The uniaxial stress of Co3Rh (Pmm2) is to reach 6.8 GPa within 0.8 GPa. The strain along [001] under uniaxial stress needed is found by calculations with MACE-MPA-0 in MACE. Runs are possible only at -3, -1.5, +1.5 and +3 %.

Starting at -1.5 %, the result is -4.2 GPa. It is known that more stretching needs more tensile stress. With the value too low, this favours +1.5 %, which gives 3.6 GPa. The last two runs, joined by a straight line, put the target near +2.7 %. At +3 %, the closest setting available: 6.9 GPa. That matches 6.8 GPa within tolerance, and the search stops here, after three runs.